# A worked search: matching a target surface energy among films with (001) faces that contain tin

Using PBEsol in GPAW, we calculate the surface energy of one candidate at a time, looking among 9 films with (001) faces that contain tin for one that gives 0.37 J/m² within 0.05 J/m².

Earlier calculations give the mean nearest-neighbour distance for every candidate, as shown in the following table.

| candidate | crystal structure | film | mean nearest-neighbour distance (Å) |
|---|---|---|---|
| CdSnO3(001) | Pnma | 11.0 Å | 2.0894 |
| SnO2(001) | P4_2/mnm | 8.0 Å | 2.0028 |
| MgSn2O5(001) | Cmcm | 10.2 Å | 1.9851 |
| Li2AgSn2(001) | I4_1/amd | 9.9 Å | 2.7335 |
| Ge3Sn4(001) | C2/m | 6.1 Å | 2.7936 |
| AuSn4(001) | Ccce | 9.7 Å | 2.7793 |
| RhSn(001) | P2_13 | 7.7 Å | 2.6368 |
| SnC(001) | rock salt | 7.1 Å | 2.3371 |
| PtSn4(001) | Ccce | 6.4 Å | 2.6417 |

A useful pattern from earlier results: among films with (001) faces that contain tin, a larger mean nearest-neighbour distance mostly comes with a lower surface energy. We will use this as a guide.

To begin, we take AuSn4(001), which gives 0.60 J/m². The result is above the target. Following the rule of thumb, we move to a larger mean nearest-neighbour distance and choose Ge3Sn4(001) (2.7936 Å), which gives 0.38 J/m². This lies within the tolerance, so the search ends with this crystal.